**Tuning the lattice parameter a of BaPt (NiAs type) by share of Pt replaced by Al**

We looked for the share of Pt replaced by Al at which BaPt (NiAs type) has a lattice parameter a of 5.04 Å, to within 0.01 Å, using PBEsol in VASP. Runs were only possible at 0, 6.25, 12.5 and 25 %.

A first run was made at 25 % and gave 5.30 Å.

After the first run at the end of the range gave too high a value, the only settings left were on one side of it. We ran 6.25 % next. The result was 5.04 Å. This was close enough to 5.04 Å, which ended the search after two runs.